The question is at which biaxial strain in the (001) plane the density of Ba2TiSnO6 (P4/mmm) comes to 6.75 g/cm³, within 0.01 g/cm³. It was answered by calculations with rigid-ion Morse using LAMMPS 22 Jul 2025. No settings other than -2.25, -1.5, -0.75 and 0 % can be used in the calculations.

The first run, at 0 %, gave 6.65 g/cm³.

The result up to this point was too low. This, together with the fact that stretching a crystal usually lowers its density, led to -0.75 % being calculated next, and 6.70 g/cm³ was obtained.

A linear estimate from the last two runs places the target near -1.50 %. The run was made at -1.5 %, the closest setting available, and gave 6.76 g/cm³.

This result is within the tolerance, so the search was concluded.